### Search among crystals that contain beryllium for a target band gap

Among 14 crystals that contain beryllium, a crystal with a band gap of 2.58 eV, to within 0.20 eV, was sought. Candidates were calculated one after another with LDA, using Quantum ESPRESSO. The crystal structures had been relaxed beforehand with r2SCAN. The candidates are listed below together with their mean atomic mass, which was known in advance.

| candidate | structure | mean atomic mass (u) |
|---|---|---|
| BeO | wurtzite | 12.5 |
| BeSiN2 | Pca2_1 | 16.3 |
| La2BeSb2S | P-6m2 | 93.7 |
| Mg3Be2CdTe6 | Cm | 80.7 |
| BeReN2 | P6_3/mmc | 55.8 |
| Mg4BeCdTe6 | Cm | 82.0 |
| Be5CdTe6 | P31m | 76.9 |
| BeSiN2 | I-42d | 16.3 |
| Zn2BeS3 | R3m | 39.3 |
| BeAu | P2_13 | 103.0 |
| BeTeO4 | I-4 | 33.4 |
| La2BeSb2Te | P-6m2 | 109.7 |
| La2BeSb2Se | P-6m2 | 101.6 |
| Zn2BeS3 | P3m1 | 39.3 |

Earlier work on crystals that contain beryllium had shown a general tendency for a higher mean atomic mass to accompany a smaller band gap, and the search followed this tendency.

For La2BeSb2S, the first candidate, the calculated band gap was 0.18 eV. To raise the result, a candidate with a lower mean atomic mass was selected, namely BeReN2 (55.8 u). It gave 0.00 eV. The outcome for BeReN2 did not follow the rule of thumb, showing that the mean atomic mass was only a partial guide, and the search continued. To raise the result, a candidate with a lower mean atomic mass was selected, namely BeO (12.5 u). It gave 7.66 eV. The value lay above the target, so the search moved to a higher mean atomic mass. For Zn2BeS3 (R3m), with 39.3 u, the calculation gave 2.59 eV. The target was met by Zn2BeS3 (R3m), with a value of 2.59 eV, after four runs.